For BaAu5 (P6/mmm), the mean nearest-neighbour distance depends on the strain along [1-100] under uniaxial stress. Runs with PET-OMAD-S in UPET 0.3.1 find the strain along [1-100] under uniaxial stress that gives 2.872 Å, within 0.001 Å. The available settings are 0, +1.5, +3 and +4.5 %. No other setting can be run.

The search starts at 0 %. The result is 2.881 Å. The first run used a setting at one end of the range. Its value was too high. Only settings on one side remain. The next run uses +1.5 %. It gives 2.877 Å. From the last two runs, a straight line puts the target at about +3.4 %. At +3 %, the closest setting, the run gives 2.872 Å. This is close enough. The search stops.